The search covers 10 crystals of space group Cm. The goal is a longitudinal speed of sound of 4.119 km/s, within 0.100 km/s. One by one, candidates get a PBEsol calculation in VASP 6.6.1. For each candidate, the table shows its known mean atomic mass.

```json
[
  {"candidate": "Li4SiGeO6", "mean atomic mass (u)": 19},
  {"candidate": "Cd4TeSe3", "mean atomic mass (u)": 102},
  {"candidate": "MgZnCdO3", "mean atomic mass (u)": 42},
  {"candidate": "ZrWMoO8", "mean atomic mass (u)": 45},
  {"candidate": "MgZn3O4", "mean atomic mass (u)": 36},
  {"candidate": "Mg6Te5Se", "mean atomic mass (u)": 72},
  {"candidate": "Li2HgSiTe3S", "mean atomic mass (u)": 82},
  {"candidate": "Mg2SiSnO6", "mean atomic mass (u)": 29},
  {"candidate": "AlIn3N4", "mean atomic mass (u)": 53},
  {"candidate": "Ba2AlGaSi2H2", "mean atomic mass (u)": 54}
]
```

For crystals of space group Cm, earlier results point one way. When the mean atomic mass is higher, the longitudinal speed of sound is mostly lower. That helps decide which candidate to try. Li4SiGeO6 comes first. It gives 6.714 km/s. Too high. Li2HgSiTe3S has a higher mean atomic mass, namely 82 u, so it comes next. It gives 3.042 km/s. A linear estimate points to a mean atomic mass near 64 u. The nearest remaining candidate is Mg6Te5Se, with 72 u. Its result is 3.820 km/s. Too low. Ba2AlGaSi2H2 has a lower mean atomic mass, namely 54 u, so it comes next. It gives 4.956 km/s. So the search comes up empty. The wanted mean atomic mass should sit between 54 u and 72 u. That follows from the results so far and from the rule that guided the search. But none of the remaining candidates lies in that range. The closest was Mg6Te5Se, with 3.820 km/s.